Among 11 crystals of three elements, we look for one with a maximum zone-centre phonon frequency without LO shift of 815.12 cm⁻¹ within 20.00 cm⁻¹. LDA calculations in SIESTA handle one candidate after the other. Each candidate already has a mean nearest-neighbour distance from earlier calculations. The table collects these values.

```
candidate,structure,mean nearest-neighbour distance (Å)
HfGeO4,Cmmm,1.9350
Be2PI,P3m1,2.1728
SrNbO3,cubic perovskite,2.1618
HfMoS4,P-6m2,2.4536
LiAuS2,Pnnm,2.4362
GaBP2,P-4m2,2.0982
Mg3SbH3,Pm-3m,2.5905
MgAgP,P-62m,2.5942
Al2SeS,P-6m2,2.3790
GePbAs2,R3m,2.5232
Hg3SeS2,P3m1,2.5394
```

Among crystals of three elements, a larger mean nearest-neighbour distance mostly goes with a lower maximum zone-centre phonon frequency without LO shift, according to earlier results. The search uses this to pick candidates.

The search begins with Mg3SbH3, which gives 576.59 cm⁻¹. That is too low, so the next candidate has a smaller mean nearest-neighbour distance: Al2SeS, at 2.3790 Å. It gives 492.79 cm⁻¹. The rule of thumb fails for Al2SeS, whose result moves away from the target. Other factors besides the mean nearest-neighbour distance matter. Since the value is too low, we move to a smaller mean nearest-neighbour distance and calculate GaBP2 (2.0982 Å), which yields 690.96 cm⁻¹. The result falls short of the target. We pick HfGeO4, with a smaller mean nearest-neighbour distance of 1.9350 Å, and obtain 819.84 cm⁻¹. This crystal meets the target, and the search ends.